The task is to find the share of Ge replaced by Sn that gives SiGe3O8 (C2/m) a density of 6.467 g/cm³. The result may differ from the target by 0.040 g/cm³. Each run uses rigid-ion Morse in LAMMPS. We can run calculations at the following settings only: 0, 33.3, 66.7 and 100 %.

The search starts at 0 %. The result is 5.663 g/cm³. The first run was made at a setting at one end of the range, and its value was too low, so only settings on one side remain. The next run therefore uses 66.7 %, which gives 6.237 g/cm³. Drawing a straight line through the last two results gives about 93 % for the target. The nearest setting available is 100 %. It yields 6.449 g/cm³. That meets the target of 6.467 g/cm³. No further runs are needed.